Selecting crystals of space group P3m1 by minimum optical phonon frequency

Among 8 crystals of space group P3m1, the one sought has a minimum optical phonon frequency of 61.92 cm⁻¹, allowing 3.00 cm⁻¹. Its minimum optical phonon frequency is obtained candidate by candidate with r2SCAN in the unnamed plane-wave code.

Known values of the mean nearest-neighbour distance from earlier calculations are collected for all candidates here.

```json
[
  {"candidate": "MgZn3Se4", "mean nearest-neighbour distance (Å)": 2.47},
  {"candidate": "Ga5InAs6", "mean nearest-neighbour distance (Å)": 2.47},
  {"candidate": "HfWN", "mean nearest-neighbour distance (Å)": 2.17},
  {"candidate": "BeCd5Se3S3", "mean nearest-neighbour distance (Å)": 2.47},
  {"candidate": "AlNiCu", "mean nearest-neighbour distance (Å)": 2.46},
  {"candidate": "GaAlP2", "mean nearest-neighbour distance (Å)": 2.36},
  {"candidate": "Zn2Cd2SeS3", "mean nearest-neighbour distance (Å)": 2.42},
  {"candidate": "Ca2CdHgS4", "mean nearest-neighbour distance (Å)": 2.60}
]
```

For crystals of space group P3m1, earlier results show that the minimum optical phonon frequency is mostly lower where the mean nearest-neighbour distance is larger. This rule guides which candidate comes next.

1. A first calculation, for HfWN, yields 104.69 cm⁻¹.
2. Since the result exceeds the target, Zn2Cd2SeS3 follows, its mean nearest-neighbour distance being larger at 2.42 Å. The result is 33.86 cm⁻¹.
3. Joining the two latest results by a straight line points to a mean nearest-neighbour distance of roughly 2.32 Å. GaAlP2, with 2.36 Å, is nearest among those left and yields 96.78 cm⁻¹.

For a target of 61.92 cm⁻¹, the results and the search rule narrow the mean nearest-neighbour distance to the range from 2.36 Å to 2.42 Å. No remaining candidate lies in that range. The nearest value found belongs to Zn2Cd2SeS3: 33.86 cm⁻¹.